**Choosing one of the films with (010) faces by its ionisation energy**

In this part I wanted to find out which of 16 films with (010) faces has an ionisation energy of 4.708 eV, within 0.100 eV. I calculated the ionisation energy for one candidate at a time with r2SCAN+rVV10 in VASP. All structures were taken from an earlier relaxation with PBEsol. Earlier calculations give the band gap for every candidate. I list them below.

```
candidate        crystal structure                     film  band gap (eV)
BaSn2PbS4(010)                   –  12 Å, Pb at the surface           2.06
V2O5(010)                        –   12 Å, O at the surface           1.51
Ge4SnTe5(010)                   Cm                    8.4 Å           0.63
In2IBr(010)                   Amm2                    9.3 Å           1.55
Ta2O5(010)                    Cmmm                   19.5 Å           1.32
Ge3TeSeS(010)                   Cm                    4.0 Å           1.16
Ga5Sb4As(010)                   Cm                    4.3 Å           1.22
Al3InBi3As(010)                 Cm                   11.1 Å           0.53
CoAs2(010)                  P2_1/c                   11.6 Å           0.21
In4N3Cl3(010)                   Cm                    7.6 Å           0.45
CsI3(010)                     Pnma                   10.2 Å           2.04
ScTaO4(010)                   P2/c                   11.4 Å           4.47
AlGaInN3(010)                   Cm                   14.7 Å           1.60
GaAgSeS(010)                    Cc                    4.1 Å           2.70
MgCd2Te3(010)                 Imm2                   13.7 Å           2.09
SiGeO4(010)                   Cmmm                    6.1 Å           3.10
```

Earlier results for films with (010) faces show that those with a larger band gap mostly have a higher ionisation energy. I used this to guide my choice.

I began the search with GaAgSeS(010) and obtained 6.332 eV. Because the result was too high, I looked for a smaller band gap and chose Ge3TeSeS(010) at 1.16 eV. I got 5.082 eV. I drew a straight line through my last two results, which reaches the target at a band gap of roughly 0.70 eV. I therefore chose Ge4SnTe5(010), whose band gap is 0.63 eV, and got 4.656 eV. That meets the target of 4.708 eV within the tolerance, so this is the crystal I wanted, found after three runs.